## A crystal with a chosen net spin moment per atom among films with (100) faces

The question was which of 13 films with (100) faces comes to a net spin moment per atom of 0.302 μB, within 0.060 μB. I calculated the net spin moment per atom one candidate at a time with r2SCAN in VASP 6.6.1. I should add that the structures used here had already been relaxed with PBEsol. Each candidate's density of states near the Fermi level was already available from earlier calculations, and the table below lists them.

\begin{tabular}{lrrr}
\hline
candidate & crystal structure & film & DOS within 0.2 eV of the Fermi level (states/eV per atom) \\
\hline
Fe2As(100) & P4/nmm & 8.9 Å & 0.80 \\
BaFe2AsP(100) & I4mm & 3.8 Å & 0.37 \\
EuRh2As2(100) & I4/mmm & 4.0 Å & 1.08 \\
CoSbS(100) & Pmn2\_1 & 5.4 Å & 0.36 \\
CoPd(100) & Pmmn & 9.2 Å & 0.81 \\
AlFe2B2(100) & Cmmm & 5.8 Å & 0.54 \\
Fe3NiP2(100) & Pmn2\_1 & 3.5 Å & 0.82 \\
FeNi2Pd2Pt(100) & C2 & 6.5 Å & 0.87 \\
Ti2V2CN(100) & C2/m & 10.2 Å & 0.58 \\
FeCoPt(100) & Imm2 & 3.9 Å & 0.96 \\
MgMnGe(100) & P4/nmm & 3.8 Å & 0.60 \\
CoRuSiGe(100) & P2\_1 & 9.2 Å & 0.48 \\
VO2(100) & P4\_2/mnm & 6.8 Å & 0.34 \\
\hline
\end{tabular}

In earlier results for films with (100) faces, the ones with a higher density of states near the Fermi level mostly have a larger net spin moment per atom too, so I picked candidates with that in mind.

I started with EuRh2As2(100), whose net spin moment per atom came out at 1.365 μB. To bring the value down, the next candidate needed a lower density of states near the Fermi level, so I took MgMnGe(100) (0.60 states/eV per atom), which gave 1.211 μB. That is too high, so next I took a crystal with a lower density of states near the Fermi level: VO2(100), whose density of states near the Fermi level is 0.34 states/eV per atom. It gave 0.333 μB. That matches 0.302 μB, so this crystal is the one the search was after.